The aim is to find the biaxial strain in the (0001) plane that brings the minimum optical phonon frequency of AlP (NiAs type) to 180.1 cm⁻¹ with a tolerance of 0.6 cm⁻¹. Calculations are carried out at the r2SCAN level in the unnamed plane-wave code. Runs are available exclusively at -0.5, 0, +0.5 and +1 %, and no intermediate settings were examined.

At +0.5 %, the first run returns 176.6 cm⁻¹. The value is too low. Since one run alone does not show which way to proceed, a further run is made at +1 %, which yields 172.4 cm⁻¹.

A linear estimate based on the last two runs places the target near +0.08 %. The closest setting available is 0 %, which yields 180.5 cm⁻¹. This value meets the target within the tolerance, and no further calculations are required.

For reference, the complete set of runs is given below in order of execution.

| strain (%) | min. optical phonon at Γ (cm⁻¹) |
|---|---|
| 0.5 | 176.6 |
| 1 | 172.4 |
| 0 | 180.5 |